At what biaxial strain in the (001) plane does the minimum direct gap of PbTiO3 (P4mm) come to 2.563 eV? A result within 0.040 eV is accepted, and each run is made with PBEsol in VASP. Calculations can be carried out at the following settings only: -1, 0, +1 and +2 %.

A starting value of 2.182 eV is obtained at 0 %.

As the result lies too low and one run gives no direction, a second calculation is carried out at -1 %. It yields 2.562 eV. The target of 2.563 eV is thus met within the tolerance, and the search is complete after two runs.